**Finding the biaxial strain in the (0001) plane that gives Li2ZnAg4Pb (R-3m) a chosen density**

The biaxial strain in the (0001) plane is adjusted until the density of Li2ZnAg4Pb (R-3m) lies within 0.01 g/cm³ of 8.40 g/cm³. Each run uses PBE as implemented in VASP. The search is restricted to -3.6, -2.4, -1.2 and 0 %, since runs are possible at these settings alone.

The first run, at 0 %, gives 8.27 g/cm³.

It is known that stretching a crystal usually lowers its density. With the current value too low, this fixes the side on which the next setting lies. The run at −2.4 % gave 8.48 g/cm³.

The last two runs suggest, by a linear estimate, a setting of about −1.5 %. The closest available one is −1.2 %. It gives 8.40 g/cm³.

The target was 8.40 g/cm³, and this result lies within the tolerance. The search therefore ends.

The complete set of runs is given below in the order of execution.

| strain (%) | density (g/cm³) |
|---|---|
| 0 | 8.27 |
| −2.4 | 8.48 |
| −1.2 | 8.40 |